Calculations with GFN1-xTB in tblite 0.8.0, done one candidate at a time, are used to find which of 12 crystals that contain germanium has an elastic constant C33 of 121 GPa within 7 GPa.

The table lists the mean nearest-neighbour distance for each candidate, known from earlier calculations.

| candidate | structure | mean nearest-neighbour distance (Å) |
|---|---|---|
| Ge7Sn5 | R3 | 2.5229 |
| SiGe3Sn6 | R3m | 2.6326 |
| Si5Ge3SnC3 | P3m1 | 2.1087 |
| Si4GeSnC2 | P3m1 | 2.0919 |
| Si4GeSn | I-4m2 | 2.4468 |
| Si5GeSn2 | P3m1 | 2.4822 |
| SiGe3Sn2 | P3m1 | 2.5302 |
| Si6GeSn | R3m | 2.4416 |
| Si3Ge2Sn5 | R3m | 2.5296 |
| GeC | R-3m | 1.7960 |
| SiGe4Sn | P3m1 | 2.4886 |
| Si5Ge2SnC4 | P3m1 | 2.0083 |

Within crystals that contain germanium, earlier results link a larger mean nearest-neighbour distance to a lower elastic constant C33 in most cases, which guides the choice of candidates.

Si5Ge3SnC3 comes first. Its elastic constant C33 is 216 GPa.

Since the result exceeds the target, Si6GeSn follows, its mean nearest-neighbour distance being larger at 2.4416 Å. The result is 136 GPa.

A straight line through the last two results puts the target at a mean nearest-neighbour distance of about 2.5040 Å. Of the remaining candidates, SiGe4Sn comes nearest (2.4886 Å) and gives 124 GPa.

SiGe4Sn meets the target with 124 GPa, after three runs.